Target: a minimum direct gap of 1.783 eV for CdTe (zinc blende), within 0.020 eV. The setting to vary is the thickness of a film with (110) faces. All runs use revPBE in PySCF. The crystal structures were relaxed beforehand with PBEsol. Settings are fixed in advance. They are 4.6, 6.9, 9.2 and 11.4 Å, and runs are possible at these only.

A first calculation at 9.2 Å gives 1.734 eV. That is too low. The direction is not yet known. A second run goes at 4.6 Å. It gives 2.318 eV. The target lies between the results at 4.6 Å and 9.2 Å. The next run is at 6.9 Å, between them. It gives 1.795 eV. The result meets the target of 1.783 eV within the tolerance. The search stops after three runs.